The aim here is an electron affinity of 1.392 eV for SrF2 (fluorite), to within 0.004 eV, by adjusting the thickness of a film with (111) faces. Each trial is a calculation with PBE in GPAW. The calculations can only be carried out at a fixed set of settings, namely 6.8, 10.1, 13.5 and 16.9 Å.

The first run, at 16.9 Å, gives 1.349 eV.

The first run already used a setting at one end of the available range, and its result came out too low. That leaves only settings on one side to try, so the next run uses 10.1 Å. It gives 1.394 eV. At 10.1 Å the result is 1.394 eV, which meets the target of 1.392 eV. The search took two runs.